Screening of films that contain selenium for a target surface energy

The search concerned 13 films that contain selenium. A surface energy of 0.408 J/m², with a tolerance of 0.010 J/m², was to be found, and the candidates were calculated one at a time at the PET-OMat-S+D3(BJ) level with UPET.

Values of mean nearest-neighbour distance from earlier calculations are collected below for all candidates.

<table>
<tr><th>candidate</th><th>crystal structure</th><th>film</th><th>mean nearest-neighbour distance (Å)</th></tr>
<tr><td>Cd5HgTe3Se3(010)</td><td>Cm</td><td>20.0 Å</td><td>2.681</td></tr>
<tr><td>Zn2TeSe(11-20)</td><td>R3m</td><td>8.3 Å</td><td>2.469</td></tr>
<tr><td>ZnCd3Te2Se2(11-20)</td><td>P3m1</td><td>11.1 Å</td><td>2.624</td></tr>
<tr><td>Mg3Se2S(10-10)</td><td>P-3m1</td><td>6.6 Å</td><td>2.445</td></tr>
<tr><td>Zn3Cd2SeS4(11-20)</td><td>R3m</td><td>4.0 Å</td><td>2.342</td></tr>
<tr><td>MgCd2Se3(10-10)</td><td>P6_3mc</td><td>3.8 Å</td><td>2.558</td></tr>
<tr><td>In4Se3(110)</td><td>Pnnm</td><td>9.3 Å</td><td>2.741</td></tr>
<tr><td>Cd5Te2Se3(100)</td><td>Imm2</td><td>9.0 Å</td><td>2.657</td></tr>
<tr><td>Mg2Zn3SnSe3S3(10-10)</td><td>P31m</td><td>12.1 Å</td><td>2.417</td></tr>
<tr><td>MgZn4Se4S(11-20)</td><td>R3m</td><td>6.0 Å</td><td>2.391</td></tr>
<tr><td>Hg3Te2Se(100)</td><td>I-4m2</td><td>4.5 Å</td><td>2.700</td></tr>
<tr><td>Cd2HgTe2Se(11-20)</td><td>P3m1</td><td>9.0 Å</td><td>2.707</td></tr>
<tr><td>InAgSe2(110)</td><td>I-42d</td><td>4.3 Å</td><td>2.564</td></tr>
</table>

Among films that contain selenium, a larger mean nearest-neighbour distance has mostly been found together with a lower surface energy in earlier results. The choice of the next candidate is guided by this.

1. A first calculation for MgZn4Se4S(11-20) gave 0.591 J/m².
2. Since the last result was too high, a candidate with a larger mean nearest-neighbour distance was taken. For Zn2TeSe(11-20) (2.469 Å), 0.438 J/m² was obtained.
3. A result above the target was obtained, so MgCd2Se3(10-10) was selected, having a larger mean nearest-neighbour distance of 2.558 Å. The calculation gave 0.411 J/m².

This crystal is therefore the one that was sought, and the search is ended.